Which of 11 crystals of space group C2 has a volume per atom of 22.73 Å³, to within 0.40 Å³? To answer this, candidates are calculated one after another with r2SCAN in the unnamed plane-wave code.

The following table gives the known mean atomic mass for every candidate.

\begin{tabular}{lr}
\hline
candidate & mean atomic mass (u) \\
\hline
Hf3TaSiGe & 136.19 \\
Na3LiNb4O12 & 31.98 \\
In3AgAu & 129.86 \\
NaCuH2S2 & 25.45 \\
Fe2TeSO8F2 & 31.24 \\
Ti3TaSi6Ge2 & 53.19 \\
Al2Cu2SeS3 & 44.53 \\
Ga6SbAs2P3 & 65.24 \\
ScAlSi2O7 & 21.83 \\
Si3C & 24.07 \\
Ga3InB2P6 & 44.29 \\
\hline
\end{tabular}

In earlier results for crystals of space group C2, the crystals with a higher mean atomic mass mostly also have a larger volume per atom. The search makes use of this. The first candidate is Na3LiNb4O12, with a calculated volume per atom of 13.48 Å³. As the result falls short of the target, the next candidate should have a higher mean atomic mass. In3AgAu, at 129.86 u, is chosen and yields 22.89 Å³. The target is met by In3AgAu, whose calculated value is 22.89 Å³.